# Searching crystals of space group P-4m2 for a target density

We look among 9 crystals of space group P-4m2 for a density of 7.968 g/cm³, within 0.070 g/cm³. The density is computed for a single candidate at a time, using PBE in VASP 6.6.1.

For each candidate, the table shows its known mean atomic mass.

```
candidate   mean atomic mass (u)
InReSb2Te                  134.4
CdHg3Se4                   128.8
Ti2CdSb3                    95.6
TlPO2                       66.8
B2BiP                       65.4
La2Bi2S4OF                  85.9
Ga4As3P                     66.8
Zr2NbN3                     52.9
Ga2SnSe3                    82.5
```

A rule of thumb guides the next pick. In earlier results for crystals of space group P-4m2, those with a higher mean atomic mass mostly have a higher density. First up is Ga2SnSe3, with a density of 5.428 g/cm³. That is too low. So the next crystal should have a higher mean atomic mass. We pick InReSb2Te, with 134.4 u. It gives 7.930 g/cm³. This is the crystal the search was looking for.